## Finding the share of Ba replaced by Na that gives CsBa2 (P6_3/mmc) a specified formation energy

This problem asks for the share of Ba replaced by Na that brings the formation energy of CsBa2 (P6_3/mmc) to 0.148 eV/atom, within 0.008 eV/atom. Each run is an LDA calculation in VASP. The settings for which runs can be made are limited to 0, 37.5, 62.5, 87.5 and 100 %. Values between or beyond these cannot be calculated.

The initial calculation at 62.5 % yields 0.090 eV/atom. The result lies below the target, and one run alone does not indicate the direction of change. A second run at 37.5 % gives 0.132 eV/atom.

The last step was in the right direction but not large enough, and the next run, at 0 %, gives 0.172 eV/atom. The search ends without a setting that reaches 0.148 eV/atom within the tolerance. Between the neighbouring settings 0 % and 37.5 % the target is crossed, but neither result is close enough. Of the two, 37.5 % comes closest with 0.132 eV/atom. Interpolating linearly gives about 23 %.